The aim is to find which of 10 antimony-doped crystals has a substitution energy of 2.246 eV, within 0.080 eV. The substitution energy is calculated for one candidate at a time, with MACE-MPA-0 in MACE. Earlier calculations provide the change in volume per atom of the candidates. The following table summarises them.

| candidate | crystal structure | defect | change in volume (%) |
|---|---|---|---|
| Be2SiGeAs4 | I-4 | Sb-doped, cell of 40 atoms | 1.548 |
| Ag | P6_3/mmc | Sb-doped, cell of 36 atoms | 1.097 |
| ZnHgSe2 | P3m1 | Sb-doped, cell of 32 atoms | 1.139 |
| Cu2ZnSnS4 | I-4 | Sb-doped, cell of 32 atoms | 1.095 |
| ZnCo2S4 | spinel | Sb-doped, cell of 28 atoms | 2.664 |
| ZnCd6Se3S4 | R3m | Sb-doped, cell of 42 atoms | 1.706 |
| Au5Sn | R32 | Sb-doped, cell of 24 atoms | 0.296 |
| Co3IrSi4 | R3 | Sb-doped, cell of 32 atoms | 2.349 |
| Si2N2O | Cmc2_1 | Sb-doped, cell of 30 atoms | 3.492 |
| MgZnCd2S4 | P3m1 | Sb-doped, cell of 32 atoms | 2.317 |

For antimony-doped crystals, earlier results link change in volume per atom and substitution energy. Those with a larger change in volume per atom mostly have a higher substitution energy. This relation guides the choice. The search starts with Sb-doped Co3IrSi4, which gives 2.333 eV. The result is above the target. The next candidate, Sb-doped MgZnCd2S4, has a smaller change in volume per atom of 2.317 % and gives 2.206 eV. With this result, the target of 2.246 eV is met within the tolerance. The crystal sought has thus been found.